Finding a wanted ionisation energy among films with (11-20) faces

The aim is to find which of 17 films with (11-20) faces has an ionisation energy of 5.226 eV, within 0.050 eV. The ionisation energy is calculated with HSE06 in VASP, one candidate at a time. The crystal structures were relaxed beforehand with a different method, PBE.

For each candidate, the band gap has already been calculated. These values are given in the table that follows.

| candidate | crystal structure | film | band gap (eV) |
|---|---|---|---|
| AlGaSbP(11-20) | P3m1 | 6.2 Å | 1.12 |
| CdHg2Te2S(11-20) | P3m1 | 9.1 Å | 1.56 |
| GaIn2SbAs2(11-20) | P3m1 | 6.6 Å | 0.94 |
| GeTe(11-20) | R3m | 4.2 Å | 0.98 |
| Ge(11-20) | P6_3/mmc | 6.1 Å, H-capped | 2.60 |
| Al2AsP(11-20) | R3m | 17.9 Å | 1.69 |
| InSb(11-20) | wurtzite | 4.7 Å | 1.99 |
| AlB3N4(11-20) | P3m1 | 5.4 Å | 3.67 |
| Sn2SeS(11-20) | R-3m | 8.4 Å | 1.46 |
| Si2GeSn(11-20) | P3m1 | 4.1 Å, H-capped | 3.46 |
| Al2PN(11-20) | R3m | 8.7 Å | 1.53 |
| MnCdS2(11-20) | R3m | 4.1 Å | 2.38 |
| Si3GeSn2(11-20) | P3m1 | 6.3 Å, H-capped | 2.13 |
| Zn2SeS(11-20) | P3m1 | 3.9 Å | 3.97 |
| Cd2TeSe(11-20) | P3m1 | 4.5 Å | 2.95 |
| GaInSb2(11-20) | P3m1 | 6.8 Å | 1.10 |
| ZnHgSeS(11-20) | R3m | 8.3 Å | 2.05 |

Among films with (11-20) faces, a larger band gap has mostly gone with a higher ionisation energy in earlier results, and the search makes use of this. The search begins with AlGaSbP(11-20), and the calculation gives 5.480 eV. The result lies above the target, so the search turns to GaIn2SbAs2(11-20), whose band gap of 0.94 eV is smaller. Its calculated value is 5.207 eV. This is close enough to the target of 5.226 eV, and the search among the crystals ends here.